Searching films with (001) faces that contain germanium for a chosen work function

Which of 8 films with (001) faces that contain germanium has a work function of 4.16 eV, within 0.02 eV? We calculated the work function one candidate at a time with PBEsol in CP2K 2026.2.

Earlier calculations give the mean nearest-neighbour distance of each candidate, listed below.

```
candidate      crystal structure                    film  mean nearest-neighbour distance (Å)
Ir3Ge2Pb(001)                  –  9 Å, Pb at the surface                                2.510
GaIr3Ge2(001)                  –  9 Å, Ga at the surface                                2.470
IrGe(001)                      –  9 Å, Ge at the surface                                2.469
PdGe(001)                   Pnma                   6.3 Å                                2.494
Ir3SiGe2(001)                  –  9 Å, Si at the surface                                2.424
NiGe(001)                   Pnma                  11.5 Å                                2.350
Co2SiGe(001)                P2_1                  13.7 Å                                2.295
TiGe2(001)                  Fddd                   4.4 Å                                2.601
```

The choice is guided by earlier results for films with (001) faces that contain germanium, in which a larger mean nearest-neighbour distance mostly came with a smaller work function.

For IrGe(001), the first candidate, the work function is 4.62 eV.

Since the result is too high, we chose TiGe2(001), whose mean nearest-neighbour distance is larger at 2.601 Å, and obtained 4.10 eV.

The value is below the target, and the next candidate therefore has a smaller mean nearest-neighbour distance. For PdGe(001), with 2.494 Å, the result is 4.15 eV.

The target, 4.16 eV, is thus matched within the tolerance, and the search ends with this crystal after three runs.